Using PBEsol in VASP, we look for the biaxial strain in the (100) plane that gives SiSnC2 (P-4m2) a volume per atom of 13.09 Å³, within 0.02 Å³. For this question the available settings are -1, -0.5, 0, +0.5 and +1 %, and the answer must be drawn from among them.

A first calculation at -0.5 % yields 12.78 Å³. It helps here to recall that stretching a crystal usually gives it more volume. The value obtained so far is too low, so the next run uses +0.5 %, on the side this indicates, and yields 12.98 Å³. Drawing a straight line through the last two results, we expect the target at about +1.05 %. The closest setting we can use is +1 %. It gives 13.09 Å³. With this result inside the tolerance, the search is complete. It took three runs.

The table below lists every run described above, in the order in which it was made.

| strain (%) | volume per atom (Å³) |
|---|---|
| -0.5 | 12.78 |
| 0.5 | 12.98 |
| 1 | 13.09 |